Which of 10 crystals of space group P3m1 that contain nitrogen has a mean nearest-neighbour distance of 2.029 Å, within 0.020 Å? The mean nearest-neighbour distance is calculated with LDA in VASP, one candidate at a time. The mean atomic mass is already known for every candidate:

```
candidate  mean atomic mass (u)
Ti3W3C2N4                    65
Ga7InN8                      45
B2PN                         17
AlGa3SbN3                    50
AlGa3As3N                    59
GaBiN2                       77
ScAlN2                       25
AlGa3AsN3                    44
GaB2SbN2                     40
AlGa3PN3                     39
```

Among crystals of space group P3m1 that contain nitrogen, a higher mean atomic mass mostly goes with a larger mean nearest-neighbour distance, according to earlier results. The search uses this as a guide. The first candidate is Ti3W3C2N4. Its mean nearest-neighbour distance comes out as 2.097 Å. Too high. The search moves to a lower mean atomic mass and takes AlGa3SbN3 (50 u). Its result is 2.012 Å. The result meets the target value 2.029 Å. This crystal is the one sought, found after two runs.